What pressure gives PbS (rock salt) a density of 7.43 g/cm³, within 0.02 g/cm³? MACE-MPA-0 calculations in MACE provide the answer. Calculations are available only at 0, 1, 2 and 3 GPa.

At 0 GPa, the first run gives 7.29 g/cm³. 2 GPa comes next and gives 7.56 g/cm³. It was chosen because the value so far is too low and pressure raises the density. A straight line through the last two runs reaches the target at about 1.0 GPa. The nearest available setting, 1 GPa, gives 7.43 g/cm³. That is close enough to 7.43 g/cm³. The search needed three runs in all.